The task is to pick out, from 11 crystals that contain vanadium, a crystal whose Young's modulus is 166 GPa within 10 GPa. Candidates are run one after another with SevenNet-l3i5 in SevenNet 0.13.0. Earlier calculations already give the mean nearest-neighbour distance of every candidate. Listed below.

| candidate | structure | mean nearest-neighbour distance (Å) |
|---|---|---|
| Ta4VC5 | R-3m | 2.2043 |
| Ta2VCN2 | P3m1 | 2.1661 |
| Li3VTe3S | R3m | 2.3783 |
| TiV3Co2Pd2Si4 | Pm | 2.3741 |
| Hf4VCN4 | R3m | 2.2152 |
| Li4VMnCo2P4 | I-42m | 2.3837 |
| VFe3N | Pm-3m | 2.0052 |
| TiV3Mn4B4 | Amm2 | 2.1531 |
| VCo2PdSi2 | P2_1/m | 2.3425 |
| TiV3O8 | C2/m | 1.9332 |
| VGeO4 | Cmmm | 1.9103 |

For crystals that contain vanadium, a larger mean nearest-neighbour distance has mostly gone with a lower Young's modulus in earlier results. This guides the choice here.

Run 1: VGeO4, with a Young's modulus of 285 GPa. Too high, so next a crystal with a larger mean nearest-neighbour distance: TiV3Mn4B4 (mean nearest-neighbour distance 2.1531 Å), which gives 312 GPa. The result for TiV3Mn4B4 runs counter to the rule and away from the target, which shows the mean nearest-neighbour distance is not all that matters. The search goes on. Going to a larger mean nearest-neighbour distance because the value is too high: TiV3Co2Pd2Si4, mean nearest-neighbour distance 2.3741 Å, result 168 GPa. This crystal meets the target of 166 GPa. Search ended after three runs.